### A search for a given effective electron mass among crystals that contain zinc

We search 13 crystals that contain zinc for an effective electron mass of 0.272 mₑ, within 0.008 mₑ, using PBEsol calculations in VASP, one candidate after another.

For each candidate, the band gap was obtained in earlier calculations. The values are collected here.

| candidate | band gap (eV) |
|---|---|
| Mg2ZnHgTe4 (Cm) | 0.875 |
| Zn8Te7Se (Pmm2) | 0.998 |
| MgZnGa2In2O8 (Pm) | 1.529 |
| Ca2Zn3O5 (R3m) | 1.247 |
| MgZn3Te2Se2 (C2) | 1.378 |
| Mg3ZnCd4Te5Se3 (Pm) | 0.883 |
| Zn3TeN4 (Pmn2_1) | 0.370 |
| CsZnSb (P-6m2) | 0.440 |
| Na2ZnSnO4 (P-1) | 1.873 |
| Mg2Zn5CdO8 (Cm) | 0.814 |
| ZnSe (wurtzite) | 1.275 |
| Mg2Zn2SiSnO8 (Imm2) | 1.846 |
| Zn4SiGe2SnN8 (P1) | 1.659 |

To pick the next candidate, we use a trend seen in earlier results for crystals that contain zinc: a larger band gap mostly comes with a larger effective electron mass.

1. First, Mg3ZnCd4Te5Se3 is calculated, giving 0.103 mₑ.
2. Since the result is too low, we pick a crystal with a larger band gap, namely Na2ZnSnO4 (1.873 eV), and get 0.294 mₑ.
3. The last two results, joined by a straight line, point to a band gap of about 1.759 eV. Of those left, Mg2Zn2SiSnO8 with 1.846 eV is nearest. It yields 0.276 mₑ.

That is within the tolerance, so this crystal is the answer, found after three runs.